### Biaxial strain in the (001) plane as a route to a target volume per atom in YN (rock salt)

The biaxial strain in the (001) plane is varied until the volume per atom of YN (rock salt) comes to 14.94 Å³, within 0.03 Å³. The runs use PET-OMat-S in UPET 0.3.1. A run can be set up at -1.6, -0.8, 0, +0.8 and +1.6 %, but not at any other setting.

A first run at +1.6 % gives 15.09 Å³. The current result is too high, and stretching a crystal usually gives it more volume. The search therefore continues with +0.8 %, which gives 14.92 Å³. That meets the target within the tolerance, so the search finishes with two runs.